The aim was to find the pressure for which the density of ZrPbN2 (P3m1) equals 7.65 g/cm³ within 0.03 g/cm³. All runs used LDA in VASP. Calculations are available only at the following settings: 0, 1.5, 3, 4.5 and 6 GPa.

We began at 0 GPa, which yields 7.05 g/cm³. Because pressure raises the density, a value that is too low indicates on which side the target lies. The next run was therefore made at 3 GPa and yielded 7.54 g/cm³. Since the last step was in the correct direction but insufficient, we continued to 6 GPa, which gives 7.85 g/cm³. The straight line through the last two points meets the target at roughly 4.1 GPa. We therefore ran 4.5 GPa, the nearest available setting, and obtained 7.71 g/cm³. Neither 3 GPa nor 4.5 GPa, although adjacent and bracketing the target of 7.65 g/cm³, yields a result within the tolerance. The closest is obtained with 4.5 GPa, at 7.71 g/cm³. A linear estimate between the two results gives about 4.0 GPa for the point at which the target would be met.